## Finding a crystal with a given estimated Vickers hardness among crystals of space group Imm2

Which of 14 crystals of space group Imm2 has an estimated Vickers hardness of 7.31 GPa, within 0.20 GPa? We calculate the estimated Vickers hardness one candidate at a time with PET-OMat-S in UPET 0.3.1. The table below lists the bulk modulus for each candidate, as known from earlier calculations.

\begin{tabular}{lr}
\hline
candidate & bulk modulus (GPa) \\
\hline
SiGe4Sn & 54.04 \\
AlIn4Sb4As & 40.92 \\
GaIn4As2P3 & 56.18 \\
Si2Ge7Sn & 57.83 \\
AlIn4AsN4 & 104.89 \\
Ga3Sb2P & 51.46 \\
AlIn2SbP2 & 54.41 \\
Al2GaSbP2 & 65.95 \\
Si5Sn & 75.49 \\
GaIn2Sb2P & 44.67 \\
Al3P2N & 100.70 \\
B5Sb3As2 & 105.85 \\
GaInBP3 & 87.75 \\
Si3GeSn2 & 57.68 \\
\hline
\end{tabular}

The choice is guided by earlier results for crystals of space group Imm2: where the bulk modulus is higher, the estimated Vickers hardness is mostly higher as well.

1. A first run on AlIn4Sb4As yields 3.14 GPa.
2. The value lies below the target. Next is Si5Sn, whose bulk modulus of 75.49 GPa is higher, and it gives 7.36 GPa.

That matches the target of 7.31 GPa, and the search among crystals stops here.